The question here was which of the 8 crystals of space group P4/mmm reaches an elastic constant C44 of 110 GPa to within 1 GPa. I used EAM in LAMMPS and calculated the candidates one after the other.

For each candidate, the mean nearest-neighbour distance is known from earlier calculations, as shown in the following table.

| candidate | mean nearest-neighbour distance (Å) |
|---|---|
| CoCu5 | 2.5354 |
| Co2NiCu | 2.5127 |
| Fe2CoPt5 | 2.6416 |
| Fe9CoPd2 | 2.4905 |
| Fe2CoPd5 | 2.6642 |
| Ta3Mo | 2.8222 |
| Fe2Co2NiPd | 2.4653 |
| Fe2CoNi5 | 2.5037 |

Since earlier results for crystals of space group P4/mmm show that a larger mean nearest-neighbour distance mostly means a lower elastic constant C44, I used the mean nearest-neighbour distance to decide where to look next.

My first calculation was for CoCu5, with a result of 79 GPa. Because the result was too low, I looked for a smaller mean nearest-neighbour distance and chose Fe2Co2NiPd at 2.4653 Å. I got 109 GPa. So this is the crystal I was searching for, and I stopped at this point.